Calculations with PBE in the unnamed plane-wave code were run one candidate at a time to find which of 12 crystals of three elements gives an effective electron mass of 0.21 mₑ within 0.02 mₑ. From earlier calculations, the band gap was available for every candidate:

| candidate | band gap (eV) |
|---|---|
| Si9Ge3N16 (P1) | 3.73 |
| MgGa2O4 (Imma) | 2.46 |
| InCu7O4 (C2/m) | 0.52 |
| VAgO3 (Fd-3m) | 0.59 |
| ScTaO4 (Cmc2_1) | 3.51 |
| Cs3Na2Br5 (I4/mmm) | 3.62 |
| Mg3Te2Se (P3m1) | 1.84 |
| LuAlO3 (R32) | 4.06 |
| Sn2Se3S (R-3m) | 0.36 |
| RbGaF4 (I-4m2) | 5.39 |
| Ge2SnO6 (C2) | 2.54 |
| Mg4Zn3O7 (R-3m) | 1.85 |

Previous results for crystals of three elements had shown that a larger band gap was mostly accompanied by a larger effective electron mass, and the next pick was based on this.

1. Run one was done for MgGa2O4 and gave 0.25 mₑ.
2. With the result too high, the search moved to a smaller band gap: Mg4Zn3O7 (1.85 eV), which gave 0.33 mₑ.
3. Mg4Zn3O7 did not follow the rule of thumb: its result moved away from the target. The band gap alone was therefore not decisive, and further candidates were calculated. To bring the value down, a smaller band gap was needed. Mg3Te2Se, at 1.84 eV, was calculated and returned 0.19 mₑ.

This crystal fulfilled the target, 0.21 mₑ, and the search ended after three runs.